At which share of Fe replaced by Co does Fe (fcc) have a distance to the site's neighbours of 2.5701 Å? A deviation of up to 0.0007 Å is accepted. The search uses r2SCAN+rVV10 calculations run in the unnamed plane-wave code. Only the settings 0, 3.7, 6.25 and 12.5 % are available for runs.

The search starts at 6.25 %. The result is 2.5579 Å. This is below the target. A second point is needed to see the trend. It is taken at 0 % and gives 2.5704 Å. The condition is fulfilled. No further runs are needed. Interpolating between the runs gives about 0.15 % for exactly 2.5701 Å.